The question was at which biaxial strain in the (001) plane the minimum optical phonon frequency of LaMg7 (P4/mmm) reached 62 cm⁻¹, within 2 cm⁻¹. We answered it with PBEsol calculations in VASP. We could run the calculations at -2, -1, 0, +1 and +2 % and at no other settings.

The search began at 0 %, which gave 72 cm⁻¹. This was too high. With one run only, the direction was unknown. A run at -2 % gave 89 cm⁻¹. The linear estimate from the last two runs was about +1.2 %. The nearest setting we could use was +1 %. There the value was 63 cm⁻¹. The result was close enough to the target of 62 cm⁻¹. The search ended after three runs.